Which of the crystals that contain zinc has the wanted formation energy

The question is which of 13 crystals that contain zinc has a formation energy of -2.1194 eV/atom, within 0.0900 eV/atom. The formation energy is calculated for one candidate at a time, with PBE in VASP. The table below gives the mean nearest-neighbour distance for each candidate. These values come from earlier calculations.

| candidate | mean nearest-neighbour distance (Å) |
|---|---|
| MgZn3S4 (Pmm2) | 2.371 |
| ZnW6SiTe6 (P-6) | 2.839 |
| Zn3Pt4Sn3 (P2/m) | 2.634 |
| V2ZnP4O14 (P-1) | 1.600 |
| LiZnB2 (P-6m2) | 1.922 |
| Mg14ZnGa (Amm2) | 3.052 |
| ZrZn3 (Cu3Au type) | 2.880 |
| Zn2CdHgTe2Se2 (Cmm2) | 2.616 |
| Mg4ZnCdO6 (Cm) | 2.024 |
| ZnAl (Cm) | 2.805 |
| MnZn3 (P4/mmm) | 2.676 |
| ZnSnSeS (P3m1) | 2.524 |
| Mg6Zn3CdO10 (Pm) | 2.134 |

Within crystals that contain zinc, crystals with a larger mean nearest-neighbour distance mostly show a higher formation energy. This comes from earlier results. It guides which candidate we try. Zn2CdHgTe2Se2 is the first candidate. It gives a formation energy of -0.4432 eV/atom. The value is too high. We therefore choose a crystal with a smaller mean nearest-neighbour distance. That crystal is LiZnB2, with 1.922 Å. It gives 0.1210 eV/atom. With LiZnB2, the value moved the wrong way. The rule of thumb does not hold here. The mean nearest-neighbour distance alone does not decide the result. We continue. Since the result is too high, the next candidate has a smaller mean nearest-neighbour distance. It is V2ZnP4O14, whose mean nearest-neighbour distance is 1.600 Å. The calculation gives -2.1309 eV/atom. This is within the tolerance of the target. This crystal is the one we were looking for.